**Adjusting the strain along [0001] under uniaxial stress until TiAl2Mo3C2 (P3m1) has the wanted volume per atom**

You want to know what strain along [0001] under uniaxial stress brings the volume per atom of TiAl2Mo3C2 (P3m1) to 13.05 Å³, give or take 0.01 Å³. I find out with PBEsol in VASP. The available runs cover -1, 0, +1 and +2 %, with nothing in between.

At 0 %, the first run comes out at 13.11 Å³. The value so far is too high. Since stretching a crystal usually gives it more volume, I move to −1 %, which gives 13.05 Å³. It falls within the tolerance, which ends the search after two runs.